### Finding the share of In replaced by Cd that brings ScAlIn2N4 (P-42m) to a chosen gap between filled and empty levels

This search asks which share of In replaced by Cd gives ScAlIn2N4 (P-42m) a gap between filled and empty levels of 0.048 eV, to within 0.020 eV. Each step is a PBE calculation in VASP 6.6.1. Only the settings 0, 6.25, 12.5 and 25 % are available for calculation.

The search opens at 0 % with a result of 1.375 eV. The search starts at an extreme setting, and the value there is too high. That leaves only one direction to go. Setting 12.5 % comes next and yields 0.044 eV. That meets the target of 0.048 eV within the tolerance, so no further runs are needed.